Finding the strain along [1-100] under uniaxial stress at which Te (P3_121) reaches the wanted volume per atom

Using PBE+D3(BJ) in VASP, we search for the strain along [1-100] under uniaxial stress at which the volume per atom of Te (P3_121) equals 31.990 Å³ within 0.030 Å³. At present, runs can be done only at -2, -1, 0, +1 and +2 %.

At -2 %, the first run gives 31.787 Å³. It is known that stretching a crystal usually gives it more volume. With the value too low, the next setting is 0 %, and it gives 32.066 Å³.

A straight line through the last two results meets the target at about -0.5 %, so we run at the nearest available setting, -1 %, and get 31.924 Å³. The target of 31.990 Å³ lies between the results for -1 % and 0 %, which are neighbouring settings, but neither result is within tolerance. The closest is -1 %, with 31.924 Å³. A straight line between the two results reaches the target at about -0.5 %.

Runs to date, in order of execution:

\begin{tabular}{lr}
\hline
strain (\%) & volume per atom (Å³) \\
\hline
-2 & 31.787 \\
0 & 32.066 \\
-1 & 31.924 \\
\hline
\end{tabular}